Finding the share of Te replaced by Se that gives HgTe (zinc blende) a chosen Poisson's ratio

Task: find the share of Te replaced by Se at which HgTe (zinc blende) has a Poisson's ratio of 0.349, give or take 0.001. Each run uses PBEsol in VASP. Calculations can be run at 0, 25, 50, 75 and 100 %, and at no other setting.

At 75 %, the starting point, the value is 0.371. That is too high. A second point is needed to see the trend. At 50 % the value is 0.369. Closer, but not there yet. Going further, to 0 %, gives 0.349. This meets the target of 0.349. We stop here.